## A search over crystals that contain silicon for a target density

Take 12 crystals that contain silicon. We look for a density of 5.874 g/cm³, with a tolerance of 0.100 g/cm³. We calculate one crystal after another with rSCAN in GPAW 26.7.0.

Before any run, we have the mean atomic mass of each candidate. It is listed below.

```
candidate              mean atomic mass (u)
SiPbC2 (P3m1)                         64.83
CrSi2 (P6_422)                        36.06
Si5Sn (P3m1)                          43.19
SiGeO4 (Cmmm)                         27.45
RuSi (WC type)                        64.58
RuSi2 (fluorite)                      52.41
Cd4SiSnO8 (F-43m)                     51.74
SiSn (P-3m1)                          73.40
Ti5NiSi2B (Amm2)                      40.56
VNiSi (half-Heusler)                  45.91
NiMoSi (half-Heusler)                 60.91
TiPtSi (half-Heusler)                 90.34
```

Earlier results give us a hint for crystals that contain silicon. Those with a higher mean atomic mass mostly have a higher density as well. We let this guide the choice.

1. We start with TiPtSi. The result is 8.900 g/cm³.
2. The result is too high, so the next mean atomic mass should be lower. NiMoSi has 60.91 u. It gives 7.009 g/cm³.
3. Use the last two results for a linear estimate. It gives a mean atomic mass near 43.25 u. The best match left is Si5Sn, at 43.19 u, which gives 3.213 g/cm³.
4. The last two results define a straight line. That line reaches the target near a mean atomic mass of 55.61 u. So we take RuSi2, at 52.41 u, and get 5.809 g/cm³.

That is close enough to the target. This crystal is the one, and it took four runs to find.